### Share of Sb replaced by As and the mean nearest-neighbour distance of GaInBiSb (R3m)

Goal: find the share of Sb replaced by As at which the mean nearest-neighbour distance of GaInBiSb (R3m) reaches 2.7098 Å, within 0.0070 Å. Calculations with PBEsol in the unnamed plane-wave code are used to answer this. Runs can be done at 0, 25, 50, 75 and 100 % only.

Run 1, at 0 %, comes out at 2.7590 Å.

With the starting run at the edge of the range and its value too high, all remaining candidates lie on one side. Result for 50 %: 2.6950 Å.

The target lies between the results at 0 % and 50 %, so the next run is at 25 %, between the two. It gives 2.7323 Å.

Search ends without a match. The target of 2.7098 Å lies between the results for 25 % and 50 %, which are neighbouring settings, but neither is within tolerance. Closest is 50 % at 2.6950 Å. A straight line between the two results reaches the target at about 40 %.